Which of 10 gallium vacancies has a defect formation energy of 1.5 eV, within 0.2 eV? Candidates are calculated one after another with PBE in VASP 6.6.1.

From earlier calculations, the outward shift of the neighbours of every candidate is already known:

```
candidate	crystal structure	defect	mean outward shift of neighbours (Å)
AlGa4InN6	P3m1	Ga vacancy (site 2 of 4), cell of 35 atoms	0.252
GaB3P4	P-43m	Ga vacancy, cell of 31 atoms	-0.197
Ga2SbAs	R3m	Ga vacancy (next to 3 As and 1 Sb), cell of 27 atoms	-0.199
AlGaSe3	R-3	Ga vacancy, cell of 29 atoms	-0.035
Ga3InO6	Cm	Ga vacancy (site 1 of 3), cell of 29 atoms	0.309
TiGa2O5	C2/c	Ga vacancy, cell of 31 atoms	0.225
Ga6Sb2As3P	P3m1	Ga vacancy (site 2 of 6), cell of 35 atoms	-0.406
Al2GaN3	Cm	Ga vacancy (site 2 of 2), cell of 23 atoms	0.161
ScAlGaN3	P3m1	Ga vacancy, cell of 23 atoms	0.098
Al2Ga3AsP4	Imm2	Ga vacancy (next to 2 As and 2 P), cell of 29 atoms	-0.204
```

Earlier results for gallium vacancies show that those with a larger outward shift of the neighbours mostly have a higher defect formation energy. This guides the choice among the candidates.

The first candidate is the Ga vacancy in AlGaSe3, with a defect formation energy of 3.2 eV. Since the result exceeds the target, the Ga vacancy in GaB3P4 follows, its outward shift of the neighbours being smaller at -0.197 Å. The result is 2.6 eV. Too high a value calls for a smaller outward shift of the neighbours. The candidate the Ga vacancy in Al2Ga3AsP4, with -0.204 Å, is calculated next and gives 3.8 eV. The Ga vacancy in Al2Ga3AsP4 does not follow the rule of thumb: its result lies further from the target. The outward shift of the neighbours is only part of the picture. With the result too high, the Ga vacancy in Ga6Sb2As3P is chosen for its smaller outward shift of the neighbours of -0.406 Å. It returns 1.4 eV. This crystal matches the target of 1.5 eV and is the one that was looked for. The search ends after four runs.